Searching crystals of two elements for a chosen minimum direct gap

In this example, the question is which of 10 crystals of two elements has a minimum direct gap of 1.74 eV, within 0.10 eV. We calculate the minimum direct gap for one candidate at a time, using LDA in FLEUR. Before these calculations, the crystal structures had been relaxed with rVV10.

Before starting, here is the mean atomic mass of each candidate, which is already known.

| candidate | structure | mean atomic mass (u) |
|---|---|---|
| MoTe2 | P6_3/mmc | 117.0 |
| SiS2 | P4_2/nmc | 30.7 |
| GeTe | R3m | 100.1 |
| GeSe | wurtzite | 75.8 |
| SnS | Pnma | 75.4 |
| SiC | zinc blende | 20.0 |
| MgCl2 | P4/mmm | 31.7 |
| GeTe | rock salt | 100.1 |
| BP | zinc blende | 20.9 |
| SnS2 | P6_3mc | 60.9 |

For crystals of two elements, earlier results show a common pattern: when the mean atomic mass is higher, the minimum direct gap is mostly smaller. Let's use that to pick candidates.

1. First on the list is SnS2, which gives a minimum direct gap of 1.12 eV.
2. This is too low, so a crystal with a lower mean atomic mass is taken next: SiS2, with 30.7 u. It gives 1.75 eV.

That value is close enough to the target of 1.74 eV, and this crystal is the one the search was after. It took two runs.